### Candidate selection for a required minimum direct gap among crystals that contain zirconium

This memo sets out a search among 11 crystals that contain zirconium for a minimum direct gap of 1.8 eV within 0.1 eV, calculating one candidate at a time with LDA in Quantum ESPRESSO 7.5.

Earlier calculations give the following values of formation energy for the candidates.

```json
[
  {"candidate": "Sr2ZrTiO6", "structure": "P4mm", "formation energy (eV/atom)": -3.582},
  {"candidate": "Ba2ZrSnO6", "structure": "Fm-3m", "formation energy (eV/atom)": -3.156},
  {"candidate": "ZrPbS3", "structure": "Pnma", "formation energy (eV/atom)": -1.266},
  {"candidate": "SrZrO3", "structure": "Amm2", "formation energy (eV/atom)": -3.634},
  {"candidate": "ZrSiSe4", "structure": "I4_1/amd", "formation energy (eV/atom)": -0.769},
  {"candidate": "ZrTiGe2O6", "structure": "I4mm", "formation energy (eV/atom)": -2.523},
  {"candidate": "BaSrZr2O6", "structure": "Fm-3m", "formation energy (eV/atom)": -3.635},
  {"candidate": "ZrGe5N8", "structure": "R-3m", "formation energy (eV/atom)": -0.449},
  {"candidate": "Zr2GeO6", "structure": "Immm", "formation energy (eV/atom)": -2.948},
  {"candidate": "BaCaZr2O6", "structure": "Pm", "formation energy (eV/atom)": -3.594},
  {"candidate": "ZrGeO4", "structure": "P-4m2", "formation energy (eV/atom)": -2.684}
]
```

For crystals that contain zirconium, previous results indicate that the minimum direct gap is mostly smaller where the formation energy is higher. The choice of the next candidate follows this trend.

Starting with BaSrZr2O6, the minimum direct gap comes out at 3.2 eV. Being too high, this points towards a higher formation energy. The candidate ZrTiGe2O6, with a formation energy of −2.523 eV/atom, gives 2.5 eV. The straight line through the two latest results meets the target at a formation energy of about −1.411 eV/atom. Among the remaining crystals ZrPbS3, with −1.266 eV/atom, is closest, and its result is 0.9 eV. Outcome: no match found. The guiding rule, taken together with the results so far, places the formation energy of the required crystal between −2.523 eV/atom and −1.266 eV/atom. No untried candidate lies in that interval. Closest result recorded: ZrTiGe2O6, with 2.5 eV.